# Finding the pressure that gives BAsO4 (I-4) a chosen transverse speed of sound

Which pressure gives BAsO4 (I-4) a transverse speed of sound of 3.37 km/s, within 0.01 km/s? To find out, we calculate the transverse speed of sound with PBEsol in Quantum ESPRESSO 7.5 at several settings. Only the settings 0, 3, 6 and 9 GPa are open to calculation, and no values in between can be tried.

The search opens with a run at 9 GPa, which gives 3.28 km/s. An extreme setting was used first, and it produced a value below what we want. The search can only go one way from there. The next run, with 3 GPa, gives 3.32 km/s. The last step went the right way but not far enough, so we go on to 0 GPa. This gives 3.39 km/s. The target of 3.37 km/s lies between the results for 0 GPa and 3 GPa, two neighbouring settings, but neither result is within the tolerance. The closer of the two is 0 GPa, with 3.39 km/s. A straight line between the two results reaches the target at about 0.9 GPa.